## Working out the biaxial strain in the (001) plane needed for a given strain normal to the plane in Cu2ZnSnSe4 (I-42m)

We used UPET with PET-MAD-S 1.6 to work out which biaxial strain in the (001) plane gave Cu2ZnSnSe4 (I-42m) a strain normal to the plane of 0.95 %, allowing 0.20 % either way. Only the settings -1.6, -0.8, +0.8 and +1.6 % are admissible for the calculations.

To begin with we ran at -1.6 %, and the result was 1.93 %.

At this point the value was too high. We knew that a crystal that is stretched in a plane usually gets thinner across it, so we moved to -0.8 %, which gave 0.98 %.

So we had hit the target within the tolerance and stopped.